Searching crystals of four elements for a crystal of given effective electron mass

Out of 12 crystals of four elements, which has an effective electron mass of 0.34 mₑ, within 0.01 mₑ? I computed candidates one after another with HISS in the unnamed plane-wave code.

Here are the candidates with their band gap, taken from earlier calculations:

| candidate | band gap (eV) |
|---|---|
| MgBePb2As4 (I-4) | 0.7 |
| SrCaGe2O6 (P4/mmm) | 3.8 |
| Al2Cu2SeS3 (C2) | 3.5 |
| GdYSc2O6 (Pmn2_1) | 7.2 |
| LiGa2AgSe4 (I-4) | 2.8 |
| Al2Au2SeS3 (C2) | 2.9 |
| SiGeSn2O8 (I-4m2) | 5.2 |
| Al2GaIn2As5 (R3m) | 1.4 |
| Li2Al2SeS3 (C2) | 4.7 |
| Zn2SiSnO6 (R3) | 5.5 |
| ZnAlCuSe3 (Cm) | 2.3 |
| MgBeGe2As4 (I-4) | 1.7 |

Among crystals of four elements, those with a larger band gap have mostly had a larger effective electron mass in earlier results. That guides which candidate to try.

The first candidate is Al2GaIn2As5, with an effective electron mass of 0.10 mₑ. As the value fell short of the target, ZnAlCuSe3, whose band gap is larger at 2.3 eV, was calculated next and gave 0.17 mₑ. By a linear estimate the target needs a band gap of about 4.5 eV. I ran Li2Al2SeS3 (4.7 eV), the nearest remaining, and got 0.40 mₑ. A straight line through the last two results puts the target at a band gap of about 4.1 eV. Closest among those left is SrCaGe2O6 (3.8 eV), which gives 0.25 mₑ. The search stops here with no candidate found. Both the data so far and the guiding rule point to a band gap between 3.8 eV and 4.7 eV. No untried crystal has one in that range. The closest after four runs was the value for Li2Al2SeS3, 0.40 mₑ.